The share of Al replaced by Ga needed for a given band gap of MgAl2O4 (R3m)

To find the share of Al replaced by Ga at which MgAl2O4 (R3m) has a band gap of 7.1 eV within 0.1 eV, runs at several settings are calculated with evGW0@r2SCAN in VASP. All structures used here had previously been relaxed with r2SCAN. Calculations are available only at 0, 25, 50, 75 and 100 %.

At 100 %, the first calculation gives 5.2 eV. The search began at the end of the range of settings, where the result came out too low. This leaves settings on one side only. With 75 % the calculation gives 5.7 eV. A straight line through the last two runs reaches the target at about 5 %. The nearest available setting is 0 %, which gives 7.8 eV. Drawing a straight line through the last two results puts the target near 25 %. The run is made at 25 %, the nearest available setting, and gives 7.1 eV. With 7.1 eV at 25 %, the target is met. The search needed four runs.